Search log for MnNi6Pt (P4/mmm): which pressure gives a lattice parameter c of 7.04 Å, with a tolerance of 0.01 Å? Each point is a MACE-MPA-0 calculation in MACE. Of all possible settings, only 0, 5, 10 and 20 GPa can be used in a run.

A first run is made at 0 GPa and gives 7.25 Å. Because pressure usually shortens the lattice parameters, a value that is too high means stepping toward 5 GPa. Result: 7.18 Å. That step went the right way but not far enough, so the next run goes further, to 20 GPa. It gives 7.04 Å. Close enough to 7.04 Å. Done after three runs.